Screening crystals that contain indium for a set Debye temperature

Among 16 crystals that contain indium, we search for one with a Debye temperature of 546 K, within 10 K, calculating each candidate in turn with SevenNet-l3i5+D3(BJ) in SevenNet. Below, each candidate appears with its known mean atomic mass.

\begin{tabular}{lrr}
\hline
candidate & structure & mean atomic mass (u) \\
\hline
GaIn5As6 & Cm & 91 \\
AlInCu2O4 & Imm2 & 42 \\
AlIn3Sb2P2 & R3m & 85 \\
AlIn3O6 & R3 & 47 \\
In4GeO8 & C2/m & 51 \\
GaIn4P5 & I-4 & 68 \\
Ga2InSb3 & P6\_3mc & 103 \\
AlGaIn6N8 & Pm & 56 \\
AlInS3 & Cm & 48 \\
YSc5In2N8 & R3m & 41 \\
AlInPO5 & P1 & 32 \\
ScInN2 & Fd-3m & 47 \\
NbInSiGeO8 & I-4m2 & 36 \\
GaInN2 & P3m1 & 53 \\
InN & zinc blende & 64 \\
Sc3InO6 & R3 & 35 \\
\hline
\end{tabular}

In earlier results for crystals that contain indium, candidates whose mean atomic mass is higher mostly have a Debye temperature that is lower. This guides which one the search tries.

Ga2InSb3 goes first, with a Debye temperature of 170 K. The result falls short. The next candidate, AlIn3O6, has a lower mean atomic mass of 47 u and yields 491 K. A linear estimate places the target at a mean atomic mass of about 37 u. The candidate nearest to that is NbInSiGeO8, at 36 u, and it gives 553 K. That matches the target of 546 K, and the search ends after three runs.